At what biaxial strain in the (100) plane does the density of LiAlW2O8 (P2) come to 7.21 g/cm³, within 0.01 g/cm³? Calculations with PET-OMAD-S in UPET answer this. Results are available solely for -2.25, -1.5, -0.75 and 0 %.

At 0 % the result is 7.15 g/cm³. It is known that stretching a crystal usually lowers its density. As the value obtained so far is too low, −1.5 % is chosen next and yields 7.28 g/cm³.

A straight line through the last two runs reaches the target at about −0.69 %, and the nearest available setting, −0.75 %, gives 7.21 g/cm³. This is within the tolerance of the target, and the search ends.

The runs described above are listed below in the order performed.

```
strain (%)	density (g/cm³)
0	7.15
-1.5	7.28
-0.75	7.21
```